Goal: find the biaxial strain in the (0001) plane at which the volume per atom of MgS (P6_3mc) reaches 22.192 Å³, within 0.050 Å³. Calculations with LDA in VASP are used to answer this. We can run at -2.4, -1.2, 0, +1.2 and +2.4 %, with nothing in between.

Run 1, at 0 %, comes out at 21.950 Å³. Result too low at this point. It is known that stretching a crystal usually gives it more volume. Following that, +1.2 % was tried and gave 22.215 Å³. This meets the tolerance. Search finished.